**Mean nearest-neighbour distance across crystals that contain mercury: progress toward a match**

We set out to find which of 12 crystals that contain mercury has a mean nearest-neighbour distance of 2.473 Å, within 0.020 Å, calculating the mean nearest-neighbour distance with PBE+D3(BJ) in CP2K 2026.2 for one candidate at a time. The mean atomic mass of every candidate is already known and is listed in the table below.

```
candidate             mean atomic mass (u)
HgZnTe2 (P-4m2)                     130.29
CdHgS2 (P3m1)                        94.28
MgHgS2 (P-4m2)                       72.25
CdHgCl4 (P-4m2)                      75.80
CuHgCl4 (P-4m2)                      67.66
Ca2Hg3Sn (R-3m)                     133.44
CdHgTeSe (R3m)                      129.89
ZnHgI4 (P-4m2)                      128.93
Ag2Hg (P6/mmm)                      138.78
HgO2 (Pa-3)                          77.53
ZnGaHgSb2 (P2/m)                    115.84
LiHgP (half-Heusler)                 79.50
```

Since earlier work on crystals that contain mercury found that a higher mean atomic mass usually accompanies a larger mean nearest-neighbour distance, the candidates were chosen with this in mind.

The search opened with ZnGaHgSb2, which gave 2.835 Å. Since the value lay above the target, the next candidate was LiHgP, which has a lower mean atomic mass of 79.50 u, and its calculation returned 2.629 Å. This is too high, so we turned next to a crystal with a lower mean atomic mass, namely CuHgCl4, whose mean atomic mass is 67.66 u. It gave 2.406 Å. The last two results, joined by a straight line, suggest a mean atomic mass of about 71.22 u. The nearest remaining candidate is MgHgS2 (72.25 u), for which we found 2.485 Å. The search therefore stopped with this crystal as the one being looked for.